Which of the crystals of space group P4/mmm that contain oxygen has the wanted volume per atom

Among 9 crystals of space group P4/mmm that contain oxygen, the question is which has a volume per atom of 14.90 Å³, within 0.10 Å³. To answer it, candidates are calculated in turn with MACE-MPA-0 in MACE. Before the search begins, the mean atomic mass is already available for every candidate, as shown below.

```
candidate  mean atomic mass (u)
LaLu2YO6                     67
KLaTa2O6                     64
Ba2HfVO6                     60
LiLaTi2O6                    34
KLaNb2O6                     46
Ba2MnCrO6                    48
KLaV2O6                      38
LaTiSeO2                     60
SrNb2O6                      41
```

Earlier data on crystals of space group P4/mmm that contain oxygen show a tendency that helps here. Those with a higher mean atomic mass mostly also have a larger volume per atom, and the next candidate is chosen accordingly.

1. First calculated is LiLaTi2O6, and the result is 11.86 Å³.
2. The result falls short, and the next choice is Ba2HfVO6, whose mean atomic mass of 60 u is higher. It yields 13.84 Å³.
3. Since the result lies below the target, we turn to a crystal with a higher mean atomic mass. This is LaLu2YO6, at 67 u, and it gives 14.89 Å³.

At 14.89 Å³, the value for LaLu2YO6 is close enough to 14.90 Å³, so the search is complete after three runs.